Selection among films with (110) faces by electron affinity

The target is an electron affinity of 2.71 eV, with a tolerance of 0.09 eV, and the candidates are 12 films with (110) faces. Their electron affinity is calculated individually with PBE in VASP. The structures used here are those obtained earlier by relaxation with PBEsol. The following table lists the candidates together with their band gap, taken from earlier calculations.

| candidate | crystal structure | film | band gap (eV) |
|---|---|---|---|
| SnSeS(110) | Imma | 8.0 Å | 0.732 |
| Sn(110) | diamond | 9.2 Å, H-capped | 0.607 |
| InCuTe2(110) | I-42d | 8.7 Å | 0.816 |
| GaInP2(110) | I-42d | 4.0 Å | 1.804 |
| SrF2(110) | fluorite | 14.3 Å | 5.528 |
| Mg3Zn2O5(110) | I4/mmm | 6.4 Å | 2.171 |
| TiO2(110) | – | 8 Å, O at the surface | 2.557 |
| Lu2Si2O7(110) | C2/m | 15.9 Å | 4.137 |
| ZrO2(110) | I4_1/amd | 5.7 Å | 3.945 |
| SiC(110) | zinc blende | 15.4 Å, H-capped | 1.677 |
| AlP(110) | – | 10 Å, P at the surface | 1.001 |
| InP(110) | zinc blende | 12.5 Å | 1.139 |

Within films with (110) faces, those with a larger band gap have in earlier results mostly shown a smaller electron affinity. The next candidate is chosen with this in mind. The search begins with Lu2Si2O7(110). Its electron affinity is 2.47 eV. Since the value is too low, the search moves to a smaller band gap and takes ZrO2(110) (3.945 eV), which yields 2.72 eV. This crystal is therefore the one sought, and the search ends.